I looked for a crystal among 12 crystals that contain tellurium whose Young's modulus is 245.6 GPa, allowing 2.0 GPa either way, using SevenNet-l3i5 in SevenNet on one candidate at a time. The volume per atom of each candidate is known from earlier calculations:

<table>
<tr><th>candidate</th><th>structure</th><th>volume per atom (Å³)</th></tr>
<tr><td>CdGe2Te3</td><td>P-3m1</td><td>27.63</td></tr>
<tr><td>KNa2Te3</td><td>P-62m</td><td>36.92</td></tr>
<tr><td>ZnBe2CdTeSe3</td><td>Pmm2</td><td>23.21</td></tr>
<tr><td>Mg7Te2Se2S3</td><td>Imm2</td><td>27.02</td></tr>
<tr><td>Ge3Bi2Te3Se3</td><td>C2/m</td><td>29.04</td></tr>
<tr><td>ZnCd3Te2SeS</td><td>Pm</td><td>30.23</td></tr>
<tr><td>MoTeO6</td><td>P2_1/m</td><td>14.32</td></tr>
<tr><td>MnNiTe2</td><td>R-3m</td><td>19.77</td></tr>
<tr><td>Zn4TeSeS2</td><td>Cm</td><td>23.41</td></tr>
<tr><td>La2TeSO2</td><td>Aem2</td><td>21.98</td></tr>
<tr><td>GaCdBiTe</td><td>R3m</td><td>34.99</td></tr>
<tr><td>GeSnTeSe</td><td>R3m</td><td>28.61</td></tr>
</table>

In earlier results for crystals that contain tellurium, the volume per atom and the Young's modulus mostly move in opposite directions, with a larger volume per atom usually meaning a lower Young's modulus. This guides my choice.

My first calculation is for ZnBe2CdTeSe3. The result is 61.6 GPa.

To bring the value up I go to a smaller volume per atom: MoTeO6 at 14.32 Å³ gives 245.9 GPa.

The result is close enough to 245.6 GPa, which makes this the crystal I was after.